Using MACE-MPA-0 in MACE, candidates from 12 crystals of space group R-3m are calculated one after another to find a Debye temperature of 445.9 K, within 20.0 K. The table below lists the mean nearest-neighbour distance for each candidate, taken from earlier calculations.

```
candidate   mean nearest-neighbour distance (Å)
CaGe2                                      2.74
Mn2CdFe4Ge                                 2.43
InFe2Co4Si                                 2.38
Ta2V2WC5                                   2.15
KSbO2                                      2.50
TiCo4Mo                                    2.46
Ta2Al3Pt                                   2.64
TiSi5N8                                    1.84
Cu3AuO2                                    1.90
SrMgTe2                                    3.10
Zr2Ta3C5                                   2.26
Hf2V3N5                                    2.12
```

The choice draws on earlier results for crystals of space group R-3m: those with a larger mean nearest-neighbour distance mostly show a lower Debye temperature.

1. For Hf2V3N5, the first candidate, the Debye temperature comes out as 542.3 K.
2. Since the result is above the target, the next candidate has a larger mean nearest-neighbour distance. The choice is Zr2Ta3C5 (2.26 Å), which gives 627.5 K.
3. With Zr2Ta3C5, the result moves away from the target, so the mean nearest-neighbour distance cannot be all that matters. The search proceeds. With the result too high, KSbO2 is chosen for its larger mean nearest-neighbour distance of 2.50 Å. It yields 340.1 K.
4. The last two results, joined by a straight line, point to a mean nearest-neighbour distance near 2.41 Å. Next is Mn2CdFe4Ge, whose mean nearest-neighbour distance of 2.43 Å is closest, and it gives 309.8 K.
5. This does not follow the rule of thumb: Mn2CdFe4Ge lies further from the target than before, so more than the mean nearest-neighbour distance is involved. The search continues. With the result too low, InFe2Co4Si is chosen for its smaller mean nearest-neighbour distance of 2.38 Å. It yields 448.9 K.

Here the search stops, since this crystal meets the target within the tolerance.